We now ask which of 11 crystals of space group Fm-3m has a mean nearest-neighbour distance of 2.031 Å, within 0.040 Å, calculating the mean nearest-neighbour distance for one candidate at a time with PBEsol in CP2K.

The table below lists the mean atomic mass of every candidate, which is known in advance.

| candidate | mean atomic mass (u) |
|---|---|
| TiSiPb2O6 | 59 |
| BaBiO3 | 79 |
| Ba2VGaO6 | 49 |
| Sr2InPO6 | 42 |
| Ba2ZnWS6 | 72 |
| RbK2BiI6 | 113 |
| Ba2ZnWO6 | 62 |
| Cs2NaLaCl6 | 64 |
| Ba2ZnWSe6 | 100 |
| K2NaRhF6 | 32 |
| Ta3Nb | 159 |

Since earlier results for crystals of space group Fm-3m mostly pair a higher mean atomic mass with a larger mean nearest-neighbour distance, we can use the mean atomic mass to steer the search among these candidates.

Beginning with BaBiO3, we find a mean nearest-neighbour distance of 2.363 Å. This is too high, so a crystal with a lower mean atomic mass is chosen next: TiSiPb2O6, with a mean atomic mass of 59 u. It gives 2.026 Å. That falls within the tolerance, so the search ends here with this crystal after two runs.